This section searches 10 crystals of 5 elements for a minimum direct gap of 4.1 eV, with a tolerance of 0.1 eV. The calculations use HSE06@PBE in GPAW and proceed candidate by candidate. A separate relaxation with r2SCAN supplied the crystal structures. We know the mean atomic mass of all candidates beforehand. It is given in the table.

| candidate | structure | mean atomic mass (u) |
|---|---|---|
| Zn2BeCdTe2Se2 | Cmm2 | 83 |
| Sr6Li2SbAsO12 | R-3 | 42 |
| BaNaHfBiO6 | F-43m | 64 |
| SrCaZrHfO6 | F-43m | 49 |
| KSrZrNbO6 | P4/nmm | 41 |
| SrHfSnPbO6 | Pmmm | 69 |
| Cs2CdSeSO6 | R3m | 53 |
| RbZn2BCl2O3 | R32 | 38 |
| KCaCO3F | P-6m2 | 23 |
| CsKAgSbCl6 | F-43m | 61 |

Among crystals of 5 elements, a higher mean atomic mass has in earlier results mostly gone together with a smaller minimum direct gap. The search draws on this tendency.

A first calculation for CsKAgSbCl6 gives a minimum direct gap of 3.3 eV.

The next candidate, SrCaZrHfO6, has a lower mean atomic mass of 49 u, since the last result was too low. It gives 5.4 eV.

A linear estimate gives a mean atomic mass of about 56 u for the target. Of the candidates left, Cs2CdSeSO6 lies closest, at 53 u. It gives 4.9 eV.

The rule that guided the search, together with the results obtained, points to a mean atomic mass between 53 u and 61 u. No candidate that remains untried has a mean atomic mass in this range. The search therefore ends here without a result. Of the crystals computed, CsKAgSbCl6 came closest, with 3.3 eV.